The density of states near the Fermi level of ZrTiSe4 (single layer) as a function of share of Se replaced by Te: work so far

For ZrTiSe4 (single layer), the task is to tune the share of Se replaced by Te until the density of states near the Fermi level is 0.38 states/eV per atom, within 0.01 states/eV per atom. Each setting is calculated with LDA in GPAW. The crystal structures were relaxed beforehand with PBE, a different method from the one used for these values. The calculations can be done at 0, 25, 50, 75 and 100 % and at no other settings.

Our first calculation was done at 0 %. It gives 0.21 states/eV per atom. The first run already used the setting at the end of the range, and its value came out too low. Only settings on one side remain, so the next run used 50 %, which gave 0.36 states/eV per atom. Since the last step did not go far enough, the next setting is 100 %, further in the same direction, with a result of 0.42 states/eV per atom. Taking a straight line through the last two runs, we expect the target near 67 %. The run at 75 %, the nearest setting available, gives 0.38 states/eV per atom. This lies close enough to the target value of 0.38 states/eV per atom, so no further runs are needed.